The aim is to find the biaxial strain in the (001) plane at which the volume per atom of Fe2Co3Ni3 (Pmmm) reaches 10.75 Å³, to within 0.01 Å³. This is determined from calculations with PBEsol in VASP. Results can only be obtained for 0, +1.5, +3 and +4.5 %.

The search begins at +1.5 %, which gives 10.67 Å³.

At this stage the result is too low. It is known that stretching a crystal usually gives it more volume, so the search moved to +3 %, which gave 10.75 Å³.

That is close enough to the target of 10.75 Å³, and the search stops after two runs.